## ScSb (rock salt): adjusting the share of Sb replaced by P to reach a given volume per atom

We want to know the share of Sb replaced by P for which the volume per atom of ScSb (rock salt) comes to 24.4 Å³ within 0.3 Å³. Calculations with PET-OMAD-S, carried out in UPET 0.3.1, will tell us. For this task, the runs have been set up at 0, 25, 50, 75 and 100 % and at no other settings.

A first run at 50 % gives a value of 21.4 Å³. That is below the target, but one point is not enough to know in which direction to move. A second run at 25 % gives 23.0 Å³. Fitting a straight line through the last two runs, we expect the target at about 3 %, so the next run is at 0 %, the nearest possible setting. It gives 24.4 Å³. This result is within the tolerance, which completes the search.